### Tuning the biaxial strain in the (10-10) plane to reach a chosen Fermi velocity in MoP (WC type)

Here is the question. At which biaxial strain in the (10-10) plane does the Fermi velocity of MoP (WC type) reach 6.315 ×10⁵ m/s, within 0.020 ×10⁵ m/s? We answer it with PBE calculations in FLEUR MaX-R8.1. All structures had already been relaxed with PBEsol. The values here were calculated on those structures. Nothing between the listed points is computed. The available settings are 0, +1.5, +3 and +4.5 %.

At +4.5 %, the first run gives 5.880 ×10⁵ m/s. At the extreme setting used first, the computed value is too low. The remaining settings lie on a single side, and +1.5 % is taken next. It gives 6.243 ×10⁵ m/s. That step went the right way, but not far enough. So we go further, to 0 %. It gives 6.315 ×10⁵ m/s. That result falls inside the tolerance. The search ends here, with three runs in total.

This table puts every run from the text in one place. It keeps the order in which they ran.

```
strain (%)  mean Fermi velocity (×10⁵ m/s)
4.5                                  5.880
1.5                                  6.243
0                                    6.315
```